## Finding the biaxial strain in the plane normal to [111] that gives SrTiO3 (cubic perovskite) a target band gap

For SrTiO3 (cubic perovskite), find the biaxial strain in the plane normal to [111] that gives a band gap of 1.68 eV, to within 0.01 eV. You compute each setting with LDA in the unnamed code. Only the settings 0, +0.5, +1, +1.5, +2 and +2.5 % are available for runs.

The first run, at 0 %, gives 1.85 eV. The first value is too high, and the setting behind it already lies at the edge of the range. The remaining candidates all lie on one side, and +1.5 % comes next. It yields 1.73 eV. Drawing a straight line through the last two results puts the target near +2.12 %. The run at +2 %, the nearest setting, gives 1.69 eV. That meets the target within the tolerance. The search ends here, after three runs.